Screening films that contain bromine for a given electron affinity

Among 10 films that contain bromine, one with an electron affinity of 1.0 eV within 0.1 eV is sought. Each candidate is calculated separately using r2SCAN in VASP 6.6.1. Before the calculations, the structures were relaxed using PBEsol. Earlier calculations provide the band gap for all candidates, as listed below.

| candidate | crystal structure | film | band gap (eV) |
|---|---|---|---|
| CsK3Tl2Br6(11-20) | – | 7 Å, Tl at the surface | 3.826 |
| Sc2BiBrO4(101) | P4/mmm | 3.6 Å | 2.666 |
| Si3Br(111) | – | 9 Å, H-capped, Br at the surface | 1.100 |
| Sr2Ca2H7Br(010) | – | 14 Å, Br at the surface | 3.590 |
| Cs2SnBrCl5(100) | I4mm | 14.8 Å | 2.811 |
| CsBr(001) | rock salt | 14.4 Å | 4.959 |
| Li3Al3Br2F10(110) | – | 9 Å, Br at the surface | 5.280 |
| In2IBr(010) | Amm2 | 11.6 Å | 1.502 |
| Li4BrCl3(010) | C2/m | 7.3 Å | 5.654 |
| Tl2BrCl(11-20) | R-3m | 9.1 Å | 3.322 |

The choice was guided by earlier results for films that contain bromine, in which a larger band gap mostly comes with a smaller electron affinity.

Starting with Tl2BrCl(11-20), the calculated electron affinity is 2.4 eV. Because the result is too high, CsBr(001) is calculated next, as its band gap of 4.959 eV is larger. It gives 1.0 eV. The result matches the target of 1.0 eV, so this is the crystal sought. The search took two runs.